## Which of the films with (001) faces has the wanted ionisation energy

Which of 15 films with (001) faces has an ionisation energy of 5.16 eV, within 0.20 eV? Candidates are calculated one by one with PBE in CP2K 2026.2. The mean nearest-neighbour distance of every candidate is known from earlier calculations and listed below.

```json
[
  {"candidate": "ZrO2(001)", "crystal structure": "rutile", "film": "6.5 Å", "mean nearest-neighbour distance (Å)": 1.963},
  {"candidate": "BaSiN2(001)", "crystal structure": "Cmce", "film": "11.3 Å", "mean nearest-neighbour distance (Å)": 1.983},
  {"candidate": "Al2Ge2O7(001)", "crystal structure": "C2/c", "film": "9.1 Å", "mean nearest-neighbour distance (Å)": 1.758},
  {"candidate": "YNbO4(001)", "crystal structure": "P2/c", "film": "10.5 Å", "mean nearest-neighbour distance (Å)": 1.959},
  {"candidate": "PbSe(001)", "crystal structure": "rock salt", "film": "9.2 Å", "mean nearest-neighbour distance (Å)": 3.011},
  {"candidate": "Pb3Se2S(001)", "crystal structure": "Immm", "film": "19.6 Å", "mean nearest-neighbour distance (Å)": 2.962},
  {"candidate": "ZnO(001)", "crystal structure": "rock salt", "film": "12.8 Å", "mean nearest-neighbour distance (Å)": 2.164},
  {"candidate": "TaNO(001)", "crystal structure": "P2_1/c", "film": "5.1 Å", "mean nearest-neighbour distance (Å)": 1.912},
  {"candidate": "ScN(001)", "crystal structure": "rock salt", "film": "6.7 Å", "mean nearest-neighbour distance (Å)": 2.201},
  {"candidate": "Co2SbAsS2(001)", "crystal structure": "P2_1", "film": "5.7 Å", "mean nearest-neighbour distance (Å)": 2.265},
  {"candidate": "ZrSiO4(001)", "crystal structure": "I4_1/a", "film": "5.3 Å", "mean nearest-neighbour distance (Å)": 1.743},
  {"candidate": "GeO2(001)", "crystal structure": "P4_2/mnm", "film": "8.7 Å", "mean nearest-neighbour distance (Å)": 1.847},
  {"candidate": "ScAlO3(001)", "crystal structure": "Pnma", "film": "5.0 Å", "mean nearest-neighbour distance (Å)": 1.889},
  {"candidate": "HfO2(001)", "crystal structure": "rutile", "film": "8.0 Å", "mean nearest-neighbour distance (Å)": 1.990},
  {"candidate": "Ba2PbO4(001)", "crystal structure": "I4/mmm", "film": "20.1 Å", "mean nearest-neighbour distance (Å)": 2.347}
]
```

In earlier results on films with (001) faces, mean nearest-neighbour distances and ionisation energies mostly move in opposite directions: a larger mean nearest-neighbour distance, a lower ionisation energy. That guides the choice.

First up: ScN(001). Result: 3.57 eV. Below target, so Al2Ge2O7(001) is chosen for its smaller mean nearest-neighbour distance of 1.758 Å. It yields 7.95 eV. A straight line through the last two results puts the target at a mean nearest-neighbour distance of about 2.040 Å. Closest among those left is HfO2(001) (1.990 Å), which gives 5.15 eV. This is the crystal that was looked for.